# Locating the share of Mn replaced by Nb at which Mn3Ge (Pm-3n) reaches a target formation energy

Calculations with PET-OMat-S in UPET determine at which share of Mn replaced by Nb the formation energy of Mn3Ge (Pm-3n) comes to -0.09 eV/atom within 0.01 eV/atom. The available settings are limited to 0, 66.7, 83.3 and 100 %.

We start at 66.7 % and obtain -0.19 eV/atom. The value falls short of the target. To find the direction, we run a second calculation at 0 %, which gives -0.09 eV/atom. This value is within the tolerance, which ends the search.